For Ga3AlAs4 (Cm), the question is which thickness of a film with (010) faces yields an ionisation energy of 5.238 eV, within 0.020 eV. The answer is sought through PBEsol calculations performed with GPAW 26.7.0. The geometries were not optimised in these runs but taken from relaxations performed with LDA. Results can be obtained at 4, 6, 7.9 and 9.9 Å. Intermediate or additional settings are not available.

A first calculation is made at 6 Å, with the result 5.306 eV.

This is too high. As a single run does not show which direction to take, a second run is made at 9.9 Å. It gives 5.150 eV.

Between 6 Å and 9.9 Å the target must be crossed, and 7.9 Å is therefore taken next. It returns 5.231 eV.

This meets the target within the tolerance. The search concludes after three runs.

For reference, every run from the preceding account is given below in the sequence in which it was made.

| thickness (Å) | ionisation energy (eV) |
|---|---|
| 6 | 5.306 |
| 9.9 | 5.150 |
| 7.9 | 5.231 |